For Al3GaO6 (R3), we look for the strain along [0001] under uniaxial stress at which the volume per atom equals 9.00 Å³ to within 0.01 Å³. Each run uses PET-OMAD-S in UPET 0.3.1. Only the settings 0, +1.5, +3 and +4.5 % can be computed, and the search is restricted to them.

We start at +4.5 % and obtain 9.09 Å³.

Setting +1.5 % is tried next and gives 8.92 Å³. The choice follows from the last result being too high, since stretching a crystal usually gives it more volume.

From the last two runs, a linear estimate gives +2.9 %. At +3 %, the closest available setting, the result is 9.01 Å³.

The result is close enough to 9.00 Å³, and no further runs are needed.